You vary the biaxial strain in the (11-20) plane for Cu (hcp) until its density comes to 9.47 g/cm³ within 0.02 g/cm³. The calculations run in VASP with PBEsol. Only the settings -2.4, -1.2, 0, +1.2 and +2.4 % are available for runs.

The search begins at 0 %, which gives 9.29 g/cm³.

So far the result is too low. We know that stretching a crystal usually lowers its density. This tells us which side to search, and the next run uses −2.4 %, which gives 9.48 g/cm³.

With 9.48 g/cm³ at −2.4 %, the target is met, and the search ends after two runs.

If you interpolate between the runs, you get about −2.27 % for exactly 9.47 g/cm³.